### A target formation energy among crystals of three elements

The aim is to find, among 12 crystals of three elements, a crystal whose formation energy comes to -1.80 eV/atom within 0.09 eV/atom. The formation energy of one candidate at a time is calculated with PW91 in VASP.

Earlier calculations give the mean nearest-neighbour distance of each candidate, and these values are listed in the following table.

| candidate | mean nearest-neighbour distance (Å) |
|---|---|
| Si2GeSn (Fmm2) | 2.4745 |
| Ge2Sn3C (P3m1) | 2.4574 |
| V6PN2 (P312) | 2.0383 |
| TiAl6W (Cmmm) | 2.6972 |
| MnCr2O4 (spinel) | 2.0224 |
| GaAuSe2 (P3m1) | 2.5144 |
| ZrSiS4 (Cmmm) | 2.3730 |
| ZnWF6 (R-3) | 1.9939 |
| SiTeS (I2_12_12_1) | 2.2952 |
| W2MoO9 (Cmmm) | 1.9152 |
| Si7Ge8Sn (P-4m2) | 2.4515 |
| LaAlGe (P4/nmm) | 2.8751 |

The choice of candidates followed a trend seen in earlier results for crystals of three elements, where a larger mean nearest-neighbour distance mostly comes with a higher formation energy.

The first candidate is Ge2Sn3C, which gives 0.48 eV/atom.

That result is too high, so the next candidate is a crystal with a smaller mean nearest-neighbour distance: W2MoO9, whose mean nearest-neighbour distance is 1.9152 Å. It gives -2.14 eV/atom.

The last two results, joined by a straight line, point to a mean nearest-neighbour distance of about 1.9856 Å. Since ZnWF6 comes nearest among those left, with 1.9939 Å, it is calculated next and gives -2.26 eV/atom.

The result for ZnWF6 moved away from the target, against the rule of thumb, which shows that the mean nearest-neighbour distance is not all that matters. The search continues from here. To bring the value up, the search turns to V6PN2, which has a larger mean nearest-neighbour distance of 2.0383 Å. Its result is -0.69 eV/atom.

Since the value lies above the target, the search moves to a smaller mean nearest-neighbour distance and takes MnCr2O4 (2.0224 Å), which yields -1.85 eV/atom.

That result matches the target of -1.80 eV/atom, so this crystal is the one that was sought.